The biaxial strain in the (001) plane required for a chosen minimum direct gap in SrCaTi2O6 (Amm2)

The problem is to find the biaxial strain in the (001) plane at which the minimum direct gap of SrCaTi2O6 (Amm2) reaches 2.999 eV, within 0.010 eV. Calculations with r2SCAN in the unnamed plane-wave code are used to answer it. Runs may be carried out at -3, -2, -1 and 0 %, and at no other settings.

The first run, at 0 %, gives 2.838 eV. The first run was placed at one end of the range of settings, and its result came out too low. Only settings on one side are left to try, so the search moves to −1 %, which gives 2.910 eV.

Drawing a straight line through the two most recent points, we expect the target at roughly −2.2 %. The closest setting we can use is −2 %. It gives 2.998 eV. With 2.998 eV at −2 %, the target is met. The search required three runs.